At which share of Hf replaced by Al does Hf5NbC6 (C2/m) attain a Young's modulus of 386.96 GPa, within a tolerance of 10.00 GPa? Calculations with MACE-MPA-0 in MACE are used to answer this. The set of admissible settings is restricted to 20, 60, 80 and 100 %.

The search begins at 60 %, where the result is 258.47 GPa. The result lies below the target. To establish which way the value moves, a further run is made at 100 %. It yields 165.30 GPa. Fitting a straight line to the two most recent runs gives an estimate of about 5 %. The nearest setting that can be used is 20 %, where the result is 391.88 GPa. As this lies within the tolerance, the search terminates here.